# Selection among films with (11-20) faces of a crystal with a prescribed ionisation energy

An ionisation energy of 6.99 eV, within 0.09 eV, is to be found among 15 films with (11-20) faces. Calculations with PBE in VASP 6.6.1 are carried out for one candidate at a time. Relaxation of the crystal structures had been carried out with PBEsol before the present calculations were made. The band gap of each candidate is known from earlier calculations and is listed in the table below.

| candidate | crystal structure | film | band gap (eV) |
|---|---|---|---|
| GeSn2C(11-20) | R3m | 5.8 Å | 0.18 |
| AgBr(11-20) | wurtzite | 13.1 Å | 1.56 |
| Al2O3(11-20) | R-3c | 9.5 Å | 3.30 |
| SrAl2Si2(11-20) | P-3m1 | 4.2 Å | 0.69 |
| Al3AsP2(11-20) | P3m1 | 5.9 Å | 0.34 |
| CdSiN2(11-20) | R3m | 4.7 Å | 0.55 |
| MgZnPI(11-20) | P3m1 | 6.4 Å | 1.66 |
| InCuSeS(11-20) | P3m1 | 4.0 Å | 1.08 |
| AlH3(11-20) | R-3c | 6.6 Å | 2.32 |
| GaInSb2(11-20) | P3m1 | 4.5 Å | 1.28 |
| MgZn3O4(11-20) | R3m | 4.8 Å | 1.81 |
| ZnTe(11-20) | wurtzite | 10.7 Å | 2.00 |
| Pb5TeSeS3(11-20) | R3m | 6.4 Å | 0.60 |
| Cd3TeSeS(11-20) | P3m1 | 6.5 Å | 1.57 |
| CaAl2Si2(11-20) | – | 8 Å, Ca at the surface | 0.39 |

Among films with (11-20) faces, earlier results indicate that the ionisation energy is mostly higher where the band gap is larger. The candidates are selected with this in mind.

The first candidate is MgZn3O4(11-20), for which an ionisation energy of 5.63 eV is obtained. This result is too low, so a crystal with a larger band gap is taken next: Al2O3(11-20), with a band gap of 3.30 eV. It gives 6.93 eV. The search is concluded with Al2O3(11-20), whose value of 6.93 eV satisfies the target of 6.99 eV.